**Crystals of space group P-3m1 screened for maximum zone-centre phonon frequency without LO shift**

Among 12 crystals of space group P-3m1, I searched for one with a maximum zone-centre phonon frequency without LO shift of 1005 cm⁻¹, within 20 cm⁻¹. The calculations used PET-OMAD-S in UPET 0.3.1, one candidate per run.

The mean nearest-neighbour distance of every candidate is already known from earlier calculations. I have listed them below.

| candidate | mean nearest-neighbour distance (Å) |
|---|---|
| YScInN3 | 2.3097 |
| ReW2O9 | 1.8782 |
| AgPt | 2.7624 |
| CsAu3Se2 | 2.6525 |
| Hg3Te2Se | 2.9197 |
| Cd2SnS3 | 2.7376 |
| SrZn2P2 | 2.5502 |
| ZrV2N3 | 2.0921 |
| ScNbTe2 | 2.8347 |
| In3Ni2 | 2.6086 |
| Zr4Al2CN | 2.4404 |
| HfMo3N4 | 2.1756 |

I went by a trend seen in earlier results for crystals of space group P-3m1. Those with a larger mean nearest-neighbour distance mostly have a lower maximum zone-centre phonon frequency without LO shift. The search began with YScInN3. That gives 601 cm⁻¹. This falls short. ReW2O9 has a smaller mean nearest-neighbour distance, 1.8782 Å, so I tried it next. It gives 1003 cm⁻¹. That matches the target of 1005 cm⁻¹. The search ends with this crystal, after two runs.